Calculations with rVV10 in the unnamed code are used to determine the strain along [1-100] under uniaxial stress at which Zr2Te3Se (P3m1) has a uniaxial stress of -0.7 GPa, to within 0.2 GPa. It should be kept in mind that the calculations were restricted to -2.4, -1.2, +1.2 and +2.4 %.

At +1.2 %, the initial run returns 0.8 GPa.

The current value is too high, and the physics offers a clear guide here: more stretching needs more tensile stress. Following this, the search turns to -1.2 %, where the value is -0.8 GPa.

The value falls within the tolerance, and the search stops here, having used two runs.

To reach exactly -0.7 GPa, an interpolation between the runs suggests a setting of about -1.05 %.